### Finding the strain along [0001] under uniaxial stress that gives NiBi (NiAs type) the wanted transverse strain

Here we search for the strain along [0001] under uniaxial stress that gives NiBi (NiAs type) a transverse strain of -0.321 %, within 0.070 %. Each run is a calculation with PBEsol in the unnamed code. We can only run the calculations at the following settings: -2, -1, +1 and +2 %. Values in between are not available.

The first run, at +2 %, gives -0.736 %.

The value so far is too low. Since a crystal that is stretched in one direction usually shrinks across it, the next run uses +1 %, and it gives -0.367 %. Good, that lies within the tolerance of the target value. The search ends here.